The goal is a minimum direct gap of 1.091 eV, within 0.006 eV, for ZnCdSn2O4 (Imm2), and the setting we vary is the pressure. All runs use rev-vdW-DF2 in VASP 6.6.1. The settings open to us are 0, 1.5, 3 and 6 GPa, and no runs are possible in between.

The first run, at 0 GPa, gives 1.161 eV. Since the extreme setting we began with gave a value that was too high, the search could only proceed in one direction. Running 1.5 GPa next gave 1.112 eV.

The value changed the right way but fell short, so we push on to 3 GPa, which yields 1.093 eV. With that, the result sits within the tolerance of the target, and the search closes after three runs.

The runs discussed so far are summarised below, from first to last.

| pressure (GPa) | minimum direct gap (eV) |
|---|---|
| 0 | 1.161 |
| 1.5 | 1.112 |
| 3 | 1.093 |